I search for the thickness of a film with (010) faces that gives Ca2PbO4 (Pbam) a band gap of 1.744 eV (tolerance 0.010 eV), calculating with PBE in VASP. My calculations are restricted to 5, 9.9, 14.9 and 19.8 Å, so the answer has to come from those runs.

Run 1, at 19.8 Å, gives 1.514 eV. Result of the first run too low, and that run used the extreme setting at its end of the range. So I can only move one way. 14.9 Å gives 1.529 eV. The value moved toward the target without reaching it, so I continue to 5 Å and get 1.747 eV. That is within the tolerance, so I stop here after three runs.